To identify which of 15 crystals that contain cadmium reaches an effective hole mass of 2.05 mₑ within 0.07 mₑ, the effective hole mass is calculated candidate by candidate with PBEsol as implemented in VASP 6.6.1. The following table lists the candidates together with their band gap, taken from earlier calculations.

```
candidate     structure  band gap (eV)
BaCdC2O6           R-3m            2.7
Zn2Cd2TeSe2S         P3            0.9
CdGePbSe4           I-4            1.3
Zn5Cd3S8             Cm            1.5
K6ZnCdH10         I-42m            3.4
Cd12TeSe2S9        P31m            0.4
BeCd2PbSe4         Pmm2            0.7
ZnCd3Se4          P-43m            0.6
NaInCd2Se4        I-42m            0.9
K3CdH5           I4/mcm            3.3
Cd2Si2SbAs3          C2            0.3
TiCdSb2S6            R3            0.8
Be2Cd4Se3S3        P3m1            0.9
Mg2ZnCd3Te6        P31m            1.2
Ba2CdHgSe4       Pmn2_1            1.0
```

For crystals that contain cadmium, it is known from earlier results that the effective hole mass is mostly larger where the band gap is larger. This relation served as a guide in the search.

The search is begun with CdGePbSe4, giving 0.67 mₑ.

To raise the result, a crystal with a larger band gap is selected: K3CdH5 (3.3 eV). Its calculation yields 2.04 mₑ.

This crystal meets the target within the tolerance and is thus the one being looked for.